Dependence of the minimum direct gap of H5SeC9ClO (P-1) on pressure

The target is a minimum direct gap of 2.211 eV for H5SeC9ClO (P-1), to within 0.030 eV. The setting varied is pressure, and each run uses DD-RSH-CAM in the unnamed plane-wave code. Relaxed structures served as input, obtained beforehand with r2SCAN+D3(BJ). The data cover the settings 0, 1, 2 and 4 GPa and no others.

A first calculation at 0 GPa returns 2.767 eV.

Too high a value at the very first setting, which lies at one end of the range, leaves settings on one side only. Of these, 1 GPa is tried next and gives 2.567 eV.

On a straight line through the previous two results the target falls at about 2.8 GPa. Running at 2 GPa, the nearest setting, gives 2.426 eV.

Drawing a straight line through the two latest results puts the target near 3.5 GPa. At 4 GPa, the nearest setting, the result is 2.223 eV.

That result meets the target of 2.211 eV within the tolerance, so no further runs are needed.